The question here is which biaxial strain in the (0001) plane gives TiNb3Al2C2 (P3m1) a density of states near the Fermi level of 0.41 states/eV per atom, within 0.01 states/eV per atom. It is answered by a series of PBEsol calculations in VASP. Calculations are available only at the settings -1.2, 0, +1.2 and +2.4 %.

The search begins at 0 %, where the result is 0.38 states/eV per atom.

The value is below the target, and one result alone does not indicate the direction to go. A second run at -1.2 % gives 0.35 states/eV per atom.

From the last two runs, a linear estimate puts the target at roughly +1.2 %. At +1.2 %, the nearest setting available, the result is 0.41 states/eV per atom.

Since this value is within the tolerance of the target value, no further runs are needed.